There are 12 films that contain arsenic to choose from, and the target is an electron affinity of 4.098 eV, within 0.040 eV. Each candidate gets its own rSCAN calculation in VASP 6.6.1. Before these calculations, the crystal structures had been relaxed with PBEsol.

Earlier calculations already give the band gap of each candidate, as the table shows.

```
candidate        crystal structure    film  band gap (eV)
Ga2AsP(010)                     Cm  17.6 Å           1.45
AlInAs2(11-20)                 R3m   8.3 Å           1.45
Al4GaAs5(010)                 Imm2  10.1 Å           1.06
Al3SbAs2(100)                 Imm2   8.3 Å           1.28
Al2AsP(11-20)                  R3m   5.9 Å           0.51
GaAs(10-10)               wurtzite  13.8 Å           1.17
AlIn2SbAs2(010)               Imm2   8.6 Å           0.93
Al5As2P3(100)                 Imm2   7.9 Å           1.61
AlGaSbAs(11-20)                R3m   6.3 Å           0.22
Ga3Sb2As(100)                I-4m2   4.2 Å           0.97
ZnSiAs2(110)                 I-42d   7.9 Å           0.73
B2SbAs(11-20)                  R3m   3.5 Å           1.26
```

For films that contain arsenic, earlier calculations suggest that the electron affinity is mostly smaller when the band gap is larger. The choice of candidates follows that trend.

1. Starting with AlGaSbAs(11-20), the calculation gives 4.944 eV.
2. Too high, then. Next is Ga3Sb2As(100), whose band gap of 0.97 eV is larger, and it yields 4.070 eV.

That matches the target of 4.098 eV, so this crystal is the one sought.